**Screening crystals that contain indium by minimum direct gap**

One at a time, candidates from 13 crystals that contain indium are calculated with LDA in the unnamed plane-wave code until one shows a minimum direct gap of 0.6 eV, within 0.1 eV.

The table below lists the mean nearest-neighbour distance of each candidate, taken from calculations made earlier.

| candidate | structure | mean nearest-neighbour distance (Å) |
|---|---|---|
| Al2InBP4 | R3m | 2.225 |
| In2S3 | R-3 | 2.559 |
| ScAlIn2O6 | Cm | 1.962 |
| ScInN2 | P3m1 | 2.089 |
| In4SeS5 | C2 | 2.542 |
| Lu3GaInN5 | R3m | 2.270 |
| ScInO3 | P6_3/mmc | 2.059 |
| GaInN2 | P3m1 | 1.991 |
| AlGaIn2O6 | P-6m2 | 1.944 |
| LuTa2InO8 | P2 | 1.950 |
| ScInCdO4 | R3m | 2.082 |
| Ga2InN3 | P3m1 | 1.964 |
| Sc3InN4 | Cmmm | 2.210 |

Among crystals that contain indium, a larger mean nearest-neighbour distance has mostly gone together with a smaller minimum direct gap in earlier results, and the choice of candidates follows this trend.

For ScInO3, the first candidate, the calculated minimum direct gap is 2.5 eV.

The result is too high. The next candidate therefore has a larger mean nearest-neighbour distance: In4SeS5, at 2.542 Å, which gives 0.3 eV.

The result is too low. The next candidate therefore has a smaller mean nearest-neighbour distance: Al2InBP4, at 2.225 Å, which gives 0.3 eV.

Since the value is too low, Sc3InN4 is chosen next for its smaller mean nearest-neighbour distance of 2.210 Å. It yields 0.6 eV.

With this result the search is complete after four runs, and this crystal is the one sought.